Search over strain along [010] under uniaxial stress for a target mean nearest-neighbour distance in Si3SnO8 (C2/m)

Calculations with rigid-ion Morse in LAMMPS 22 Jul 2025 serve to locate the strain along [010] under uniaxial stress at which Si3SnO8 (C2/m) reaches a mean nearest-neighbour distance of 1.826 Å, within 0.001 Å. Only the settings -3, -2, -1 and 0 % were available for the runs.

A first run is made at 0 % and gives 1.810 Å. A value below the target came from the very first run, which used an extreme setting. Only the settings on the opposite side are left, and -2 % is tried next, giving 1.826 Å. This is within the tolerance, and the search ends after two runs.